The aim is to find which of 12 films with (11-20) faces has an ionisation energy of 6.501 eV, to within 0.090 eV. The ionisation energy is calculated for one candidate at a time with PBEsol in Quantum ESPRESSO 7.5. The mean nearest-neighbour distance of each candidate is known from earlier calculations and is listed below.

```
candidate              crystal structure                    film  mean nearest-neighbour distance (Å)
CdHg4Te5(11-20)                      R3m                   9.2 Å                               2.7683
Ca2IN(11-20)                        R-3m                   7.5 Å                               2.5010
Y6Sc3Al3Se4O14(11-20)                  –  8 Å, Se at the surface                               2.0458
SnPb4TeSe4(11-20)                    R3m                   6.5 Å                               2.7719
ZnGaTlO4(11-20)                      R3m                   8.5 Å                               1.9608
MgZn2P2(11-20)                     P-3m1                   9.8 Å                               2.4331
Al5Ga2In3N10(11-20)                    –  8 Å, Ga at the surface                               1.9020
GaInO3(11-20)                        R3c                   7.9 Å                               1.9392
MgCd4Te2Se3(11-20)                   R3m                   8.8 Å                               2.6198
ZnGeO3(11-20)                        R3c                   5.0 Å                               1.8687
Al2O3(11-20)                        R-3c                   4.8 Å                               1.8087
MgZn2O3(11-20)                      P3m1                   6.5 Å                               1.9013
```

In earlier work on films with (11-20) faces, those with a larger mean nearest-neighbour distance were mostly found to have a lower ionisation energy. Candidates are picked with this in mind.

1. The search starts with MgZn2O3(11-20), which gives 5.751 eV.
2. The result lies below the target. The next choice, Al2O3(11-20), has a smaller mean nearest-neighbour distance of 1.8087 Å and gives 6.741 eV.
3. Linear estimate from the last two results: mean nearest-neighbour distance about 1.8311 Å. Closest remaining candidate: ZnGeO3(11-20), at 1.8687 Å. Result: 6.508 eV.

That matches the target of 6.501 eV to within tolerance, so this crystal is the one sought, found after three runs.